### CsTlCl3 (Fm-3m): search over strain along [111] under uniaxial stress for a target volume per atom

Goal: a volume per atom of 33.47 Å³ (within 0.01 Å³) for CsTlCl3 (Fm-3m), to be reached by adjusting the strain along [111] under uniaxial stress. All runs used PET-OMAD-S in UPET 0.3.1. Settings available for the runs: -2, -1, 0, +1 and +2 %. Nothing in between could be run.

Run 1 was made at 0 % and gave 33.58 Å³. So far the result was too high. It is known that stretching a crystal usually gives it more volume. On that basis −1 % was chosen next. It gave 33.54 Å³. A linear estimate placed the target at about −2.8 %. The run was made at −2 % instead, as the nearest possible setting, and gave 33.48 Å³. That met the target within the tolerance. The search was closed after three runs.